Goal: a band gap of 1.173 eV for Al3GaAs2P2 (Pm), within 0.008 eV, by choosing the strain along [001] under uniaxial stress. Method: PBEsol, run in Quantum ESPRESSO. Runs are available only at 0, +0.8, +1.6 and +2.4 %.

The search starts at 0 %, which gives 1.203 eV. The first run used an extreme setting. Its value is too high. Only settings on one side remain. The next run uses +1.6 %. It gives 1.120 eV. A linear estimate from the last two runs points to about +0.58 %. The closest setting we can use is +0.8 %. The result there is 1.173 eV. With 1.173 eV at +0.8 %, the target of 1.173 eV is met. The search ends after three runs.